This search varies the biaxial strain in the (001) plane for TiO2 (P4_2/mnm). The target density is 4.30 g/cm³, within 0.01 g/cm³. Each run is a calculation with PET-OMat-S in UPET 0.3.1. Only the settings -3, -2, -1 and 0 % can be computed.

Run 1 is at -2 %. It gives 4.24 g/cm³.

The value so far is too low. Since stretching a crystal usually lowers its density, the next setting is -3 %. It gives 4.30 g/cm³.

This matches 4.30 g/cm³ within the tolerance. The search stops after two runs.